# Screening crystals that contain tellurium for a given refractive index

We search 14 crystals that contain tellurium for a refractive index of 1.97, allowing 0.06. The refractive index of each candidate is computed separately with PBE in the unnamed code. Known values of the band gap, from earlier calculations, are as follows:

\begin{tabular}{lr}
\hline
candidate & band gap (eV) \\
\hline
Cs2LaYZn2Te6 (C2/m) & 1.5 \\
Mg6TeSe5 (P3m1) & 1.6 \\
Mg3Zn3TeSe3S2 (P31m) & 1.6 \\
In2Te5 (I4/m) & 1.0 \\
BaTe (rock salt) & 1.7 \\
Ba2CaTeO6 (I4/m) & 3.1 \\
ZnPbTeSe (R3m) & 0.9 \\
Li2Te (antifluorite) & 2.5 \\
Mg3Te2Se (P3m1) & 1.8 \\
Mg3TeS2 (P3m1) & 1.3 \\
CaTe (rock salt) & 1.6 \\
Ga2Te5 (I4/m) & 1.0 \\
BaZrAg2Te4 (Cmm2) & 1.3 \\
LiYTe2 (R3m) & 1.5 \\
\hline
\end{tabular}

For crystals that contain tellurium, earlier results link a larger band gap to a lower refractive index in most cases. Candidates are picked with this in mind.

The first candidate is Li2Te, and its refractive index comes out as 2.23.

Since the value is above the target, we turn to Ba2CaTeO6, with a larger band gap of 3.1 eV. It returns 1.99.

The result is close enough to 1.97, and this crystal completes the search.